The question addressed is at which biaxial strain in the (001) plane the volume per atom of Ba2SrTi3O9 (Amm2) comes to 13.20 Å³, within 0.04 Å³. It is answered with MACE-MPA-0+D3(BJ) calculations in MACE. Runs are possible only at the following settings: -2.4, -1.2, 0, +1.2 and +2.4 %.

A first run is made at 0 % and gives 12.73 Å³. The value obtained so far is too low. Since stretching a crystal usually gives it more volume, +1.2 % was run next, and 12.95 Å³ was obtained.

A straight-line estimate through the last two points gives about +2.6 %. The nearest available setting is +2.4 %, and it yields 13.19 Å³. With this, 13.20 Å³ is reached within the tolerance, and no further setting is tried.